Goal: a band gap of 2.004 eV, within 0.100 eV, among 12 crystals that contain zinc. Candidates are calculated singly with PBEsol+U in VASP. Before the search, the volume per atom of each candidate is known from previous calculations, as listed below.

| candidate | structure | volume per atom (Å³) |
|---|---|---|
| ZnCd2Br4F2 | Pmmm | 28.2 |
| ZnCdW2O8 | P2 | 11.7 |
| ZnSiSbAs | I2_12_12_1 | 24.1 |
| Zn2TeSe | P3m1 | 24.4 |
| ZnCdO2 | P4/mmm | 11.3 |
| HgZnTe2 | P-4m2 | 30.9 |
| Mg3Zn2O5 | I4/mmm | 9.2 |
| Zn4CdSe4S | Imm2 | 22.2 |
| ZnPtF6 | R-3 | 11.9 |
| CsZnF3 | cubic perovskite | 14.4 |
| MgZnCo4O8 | F-43m | 9.2 |
| MgZnO2 | P-6m2 | 10.6 |

The choice of candidate rests on a trend from earlier results for crystals that contain zinc. Those with a larger volume per atom mostly show a smaller band gap.

First comes CsZnF3, whose band gap is 4.528 eV. The value exceeds the target. A crystal with a larger volume per atom is next, HgZnTe2 with 30.9 Å³, and it gives 0.177 eV. Linear estimate for the volume per atom: about 24.0 Å³. The nearest remaining candidate, ZnSiSbAs at 24.1 Å³, gives 0.358 eV. Too low, so we move to a smaller volume per atom. For Zn4CdSe4S, with 22.2 Å³, the result is 1.446 eV. Outcome of the search: no crystal found. The guiding rule, applied to the data collected, narrows the volume per atom of the wanted crystal to the range from 14.4 Å³ to 22.2 Å³. No candidate left untried has a volume per atom inside it. Closest so far: Zn4CdSe4S, at 1.446 eV.